The question is which of 10 films that contain iron has a net spin moment per atom of 2.315 μB, within 0.070 μB. We calculate the net spin moment per atom with r2SCAN in the unnamed plane-wave code, one candidate at a time. One thing to keep in mind: the structures were relaxed beforehand with a different method, PBEsol. So before starting, here is the density of states near the Fermi level of each candidate, as found in earlier calculations.

<table>
<tr><th>candidate</th><th>crystal structure</th><th>film</th><th>DOS within 0.2 eV of the Fermi level (states/eV per atom)</th></tr>
<tr><td>ThFe2SiC(100)</td><td>Cmcm</td><td>7.7 Å</td><td>0.634</td></tr>
<tr><td>KFe2As2(101)</td><td>I4/mmm</td><td>7.1 Å</td><td>0.607</td></tr>
<tr><td>FeNi3(111)</td><td>–</td><td>8 Å, Ni at the surface</td><td>0.540</td></tr>
<tr><td>FeOsMoB4(001)</td><td>–</td><td>12 Å, Os at the surface</td><td>0.370</td></tr>
<tr><td>FeCo2Ni3(110)</td><td>P4mm</td><td>3.5 Å</td><td>0.960</td></tr>
<tr><td>Fe3Pt(111)</td><td>Cu3Au type</td><td>6.4 Å</td><td>1.023</td></tr>
<tr><td>Fe2Ni(100)</td><td>C2/m</td><td>6.1 Å</td><td>0.773</td></tr>
<tr><td>Fe5Co4Ni(110)</td><td>P4/mmm</td><td>7.9 Å</td><td>0.453</td></tr>
<tr><td>FeNiB2(010)</td><td>–</td><td>7 Å, Fe at the surface</td><td>0.385</td></tr>
<tr><td>FeCo2(001)</td><td>Cmcm</td><td>10.2 Å</td><td>0.816</td></tr>
</table>

Among films that contain iron, a higher density of states near the Fermi level has mostly gone with a larger net spin moment per atom in earlier results, so we can use the density of states near the Fermi level as a guide.

The first candidate is FeOsMoB4(001), which gives 0.102 μB.

Since that's too low, we look for a higher density of states near the Fermi level. For Fe3Pt(111) the density of states near the Fermi level is 1.023 states/eV per atom, and the result is 2.324 μB.

Since the result is within the tolerance of the target value, this is the crystal we wanted.